Using the unnamed code with PBE, we locate the biaxial strain in the (010) plane at which AlGaIn2N4 (Pm) reaches a band gap of 0.678 eV to within 0.020 eV. The available settings are limited to 0, +1, +2 and +3 %.

We start at 0 % and obtain 0.809 eV.

The result at the extreme setting exceeds the target, which leaves settings on a single side. Of these, +2 % is the next to run, and it returns 0.540 eV.

A linear estimate from the last two runs places the target near +1.0 %. We run the closest available setting, +1 %, and obtain 0.677 eV.

The result meets the target of 0.678 eV within the tolerance, so the search stops after three runs.